# Biaxial strain in the (001) plane required for a target maximum zone-centre phonon frequency without LO shift in Ba2YNbO6 (Fm-3m)

Calculations with PBEsol in VASP 6.6.1 were used to find the biaxial strain in the (001) plane at which the maximum zone-centre phonon frequency without LO shift of Ba2YNbO6 (Fm-3m) came to 793.4 cm⁻¹, to within 1.0 cm⁻¹. Runs were available for 0, +0.8, +1.6 and +2.4 %, and only for these.

At 0 %, the starting point, the result was 805.5 cm⁻¹.

The first run used a setting at one end of the range and gave a value that was too high. The search therefore moved to the only side left and tried +0.8 %, which gave 793.7 cm⁻¹.

Since this met the target within the tolerance, the search was complete after two runs.